This part of the work searches over biaxial strain in the (0001) plane for C (P6_3/mmc) until its density matches 2.283 g/cm³ to within 0.007 g/cm³, using rev-vdW-DF2 calculations in Quantum ESPRESSO. We can carry out the calculations at -1, 0, +1 and +2 %, and at no other settings.

The first run, at +2 %, gives 2.186 g/cm³. So far the result is too low. Since stretching a crystal usually lowers its density, we moved to +1 % next, and that gave 2.233 g/cm³. The linear estimate from the two most recent runs is about -0.1 %, so we went to the nearest available setting, 0 %. That gives 2.283 g/cm³. We are now within the tolerance of the target, so no further runs are needed. In total the search took three runs.